Tuning the band gap of SiGe3 (R3m) by thickness of a hydrogen-capped film with (11-20) faces

The question here is which thickness of a hydrogen-capped film with (11-20) faces gives SiGe3 (R3m) a band gap of 1.294 eV, within 0.060 eV. We calculate the band gap with MS2, using GPAW 26.7.0. We first relax all structures with r2SCAN and then carry out the calculations on them. For this question, the available settings are 4, 6, 7.9 and 9.9 Å, and we cannot compute any values in between.

At 6 Å, our first run yields 1.817 eV. This is too high, and one run does not show which way to move, so we make a second run at 7.9 Å. It gives 1.506 eV.

We are moving the right way but have not yet reached the target, so we continue to 9.9 Å and obtain 1.331 eV. The search stops here, with three runs in total, because this value matches 1.294 eV closely enough.